Among 11 crystals of space group I-42m, we search for one with an effective electron mass of 0.734 mₑ within 0.030 mₑ. Candidates are computed one by one using PBEsol in Quantum ESPRESSO. For each candidate, the minimum direct gap from earlier calculations is shown below.

| candidate | minimum direct gap (eV) |
|---|---|
| Sc2ZrPbO6 | 2.72 |
| Li2AgPSe4 | 1.50 |
| SrCaSn2O6 | 2.05 |
| ZrAl2PbO6 | 2.87 |
| HfCu2HgS4 | 0.78 |
| ScZn2CuS4 | 1.94 |
| MgZn3Te4 | 1.43 |
| BaSc2HfO6 | 3.38 |
| Zr3HfO8 | 4.14 |
| Li2ZnSnS4 | 1.75 |
| Cs6ZnCdCl10 | 3.83 |

Guided by earlier results for crystals of space group I-42m, in which a larger minimum direct gap mostly accompanies a larger effective electron mass, the search picks candidates accordingly.

We begin with SrCaSn2O6, obtaining 0.297 mₑ. Since the value is too low, BaSc2HfO6 is tried next, having a larger minimum direct gap of 3.38 eV. It yields 0.718 mₑ. The result matches the target of 0.734 mₑ, so this crystal is the one sought.